The volume per atom of MgScS2I (I-4m2) is to reach 27.96 Å³, within 0.04 Å³, by choice of the biaxial strain in the (001) plane. Runs use BLYP in VASP 6.6.1. The available settings are limited to -1.5, -0.75, 0, +0.75 and +1.5 %.

The first run, at 0 %, gives 28.38 Å³. The current value is too high. It is known that stretching a crystal usually gives it more volume. The next setting is therefore -1.5 %, giving 27.96 Å³. That is close enough to the target, so the search stops here.